The aim is to find, among 13 crystals that contain caesium, one with a longitudinal speed of sound of 6.77 km/s (tolerance 0.05 km/s). Each candidate is calculated in turn with PBEsol in the unnamed plane-wave code. Earlier calculations give the following volumes per atom for the candidates:

```
candidate            volume per atom (Å³)
Cs2LiGaHF5 (Cm)                    16.741
CsRbPb2Br6 (Pmn2_1)                35.669
Cs3KI2Cl2 (I4/mmm)                 47.161
Cs2InCuO2 (C2/m)                   30.266
Cs3RbF4 (Pm-3m)                    25.461
Cs3KTl4O4 (P1)                     26.699
Cs2ZrBr6 (Fm-3m)                   34.953
Cs2GePbCl6 (Fm-3m)                 31.711
Cs2SnI6 (Fm-3m)                    42.787
Cs2LiGaH5F (Cm)                    16.096
Cs2PbO3 (Cmcm)                     22.069
Cs2SnF6 (Fm-3m)                    21.252
Cs2TaNbO6 (P4/mmm)                 13.737
```

The choice is guided by earlier results for crystals that contain caesium, where a larger volume per atom mostly came with a lower longitudinal speed of sound.

The first run, for Cs2SnI6, gives 1.92 km/s. Too low. Moving to a smaller volume per atom, I ran Cs2TaNbO6 (volume per atom 13.737 Å³) and got 6.76 km/s. This crystal meets the target within the tolerance. Total: two runs.